The aim is to find, among 12 crystals of space group P3m1, a crystal whose minimum direct gap is 4.60 eV within 0.20 eV. Each candidate is calculated in turn with PBE in VASP 6.6.1. Before these calculations, all structures had been relaxed with PBEsol. Already available for each candidate is its mean atomic mass, as follows.

\begin{tabular}{lr}
\hline
candidate & mean atomic mass (u) \\
\hline
ZnPbSe2 & 107.63 \\
Mg2HgS3 & 57.56 \\
CdPbSe2 & 119.39 \\
MgZnO2 & 30.42 \\
ZnHgSeS & 94.25 \\
ZnCdSe2 & 83.93 \\
LaYO3 & 55.16 \\
Mg3Zn2CdO6 & 34.34 \\
MgZn7O8 & 38.12 \\
HgPbSe2 & 141.43 \\
Y3ScGa4In4N12 & 50.75 \\
ZrSi3O8 & 25.29 \\
\hline
\end{tabular}

Earlier results for crystals of space group P3m1 show that those with a higher mean atomic mass mostly have a smaller minimum direct gap, and this guides the choice.

The search starts with ZnHgSeS, which gives 0.32 eV.

That lies below the target. Choosing a lower mean atomic mass leads to ZrSi3O8, at 25.29 u, which gives 4.56 eV.

This crystal is the one that was looked for, so the search ends here.